Target: a lattice parameter a of 7.0532 Å for AlInAsP (R3m), with a tolerance of 0.0004 Å. We vary the share of Al replaced by Ga and calculate each case with PBEsol in the unnamed plane-wave code. The available runs are at 0, 33.3, 66.7 and 100 % only.

At 66.7 % the result is 7.0475 Å. This is below the target, and one run is not enough to know which way to move. At 100 % the result is 7.0452 Å. The last step moved away from the target. At 0 %, on the opposite side, we get 7.0533 Å. The result matches 7.0532 Å within the tolerance, which ends the search after three runs.

All the runs so far appear below, from first to last.

| share replaced (%) | a (Å) |
|---|---|
| 66.7 | 7.0475 |
| 100 | 7.0452 |
| 0 | 7.0533 |